Tuning the lattice parameter b of TiSi2 (Fddd) through the share of Ti replaced by Mg

To find the share of Ti replaced by Mg that gives TiSi2 (Fddd) a lattice parameter b of 8.2701 Å (within 0.0040 Å), I ran MACE 0.3.16 with MACE-MPA-0 at several settings. We can only run it at 0, 6.25, 12.5 and 25 %.

First I tried 6.25 %. The result was 8.2007 Å.

That was below the target, and one run can't show the direction. A second run at 0 % gave 8.1837 Å.

From the last two runs, a linear estimate gives roughly 31.8 %. So I ran 25 %, the nearest setting. That gave 8.2722 Å.

This lies within the tolerance of the target. The search took three runs.